### Finding the strain along [0001] under uniaxial stress that gives Cd4TeSe3 (P3m1) the wanted volume per atom

For Cd4TeSe3 (P3m1), the task is to tune the strain along [0001] under uniaxial stress until the volume per atom is 29.243 Å³ to within 0.040 Å³. The calculations were done with bond-order in LAMMPS 22 Jul 2025. For reference, the setup only allows runs at -3, -1.5, 0, +1.5 and +3 %.

Starting at 0 %, the result is 29.047 Å³. The current value is too low, and stretching a crystal usually gives it more volume. That makes +1.5 % the sensible next step. It gave 29.230 Å³. That's within the tolerance, so the search is done.